**The surface energy of films with (010) faces and the search for a target value**

Which of 13 films with (010) faces has a surface energy of 0.844 J/m², within 0.030 J/m²? We calculated the surface energy with HSE06 in the unnamed plane-wave code, one candidate at a time. We list below the mean nearest-neighbour distance of each candidate. The values come from earlier calculations.

| candidate | crystal structure | film | mean nearest-neighbour distance (Å) |
|---|---|---|---|
| Li2O(010) | Pnma | 4.6 Å | 1.810 |
| CuWO4(010) | P2/c | 5.5 Å | 1.852 |
| Ag2SnTe2Se(010) | Cmc2_1 | 6.7 Å | 2.682 |
| Ba3MoO6(010) | C2/m | 6.0 Å | 2.099 |
| InCdAgSe3(010) | Cm | 4.3 Å | 2.545 |
| NiWO4(010) | P2/c | 5.6 Å | 1.799 |
| Ba2SrS3(010) | Immm | 9.3 Å | 3.075 |
| BaMgF4(010) | Cmc2_1 | 7.3 Å | 2.075 |
| MgSn2Pb2Se5(010) | Imm2 | 12.0 Å | 2.746 |
| Sc2TeS2(010) | Immm | 10.1 Å | 2.568 |
| Ag2GeTeS2(010) | Imm2 | 11.9 Å | 2.370 |
| Mg2Cd3Te3Se2(010) | Cm | 8.9 Å | 2.636 |
| Cd4HgTe4Se(010) | Imm2 | 11.4 Å | 2.743 |

The choice of candidates followed a trend from earlier results for films with (010) faces. In these, the surface energy mostly falls as the mean nearest-neighbour distance rises. MgSn2Pb2Se5(010) was calculated first. It gives 0.077 J/m². The result falls short of the target. Li2O(010), with its smaller mean nearest-neighbour distance of 1.810 Å, gives 0.813 J/m². To raise the result, we chose NiWO4(010), whose mean nearest-neighbour distance is smaller (1.799 Å). This gives 0.827 J/m². It is therefore the crystal we were looking for. The search took three runs.